A search among crystals of space group I4_1md for a prescribed formation energy

We search 10 crystals of space group I4_1md for one with a formation energy of −1.578 eV/atom within 0.060 eV/atom, calculating formation energy with LDA in Quantum ESPRESSO for one candidate at a time.

Earlier calculations give the volume per atom of each candidate:

| candidate | volume per atom (Å³) |
|---|---|
| WAs | 15.773 |
| SnSiO4 | 9.775 |
| RuSiO4 | 8.879 |
| NbS | 14.902 |
| TaAs | 16.755 |
| TaP | 15.174 |
| LaAlGe | 22.247 |
| NbP | 15.312 |
| NbN | 10.488 |
| MnCr2O4 | 9.927 |

The selection is guided by earlier results for crystals of space group I4_1md: in these, volume per atom and formation energy mostly increase together. The first candidate, NbS, gives a formation energy of −1.229 eV/atom. Since the result is too high, the next candidate has a smaller volume per atom. NbN, with 10.488 Å³, gives −1.546 eV/atom. This is the crystal that was sought, and the search ends.